## AlIn2AsP2 (P3m1): finding the pressure that gives a chosen lattice parameter c

We seek the pressure at which the lattice parameter c of AlIn2AsP2 (P3m1) comes to 10.053 Å, within 0.010 Å. Each run is a calculation with r2SCAN in GPAW. Only the settings 0, 1.5, 3 and 6 GPa can be computed.

The first run, at 0 GPa, gives 10.112 Å. The value so far is too high. It is known that pressure usually shortens the lattice parameters. The next setting is therefore 3 GPa, on the side this points to. It gives 9.987 Å. A straight line through the last two runs reaches the target at about 1.4 GPa. The nearest available setting is 1.5 GPa, and it gives 10.047 Å. This value is close enough to the target of 10.053 Å. No further run is needed.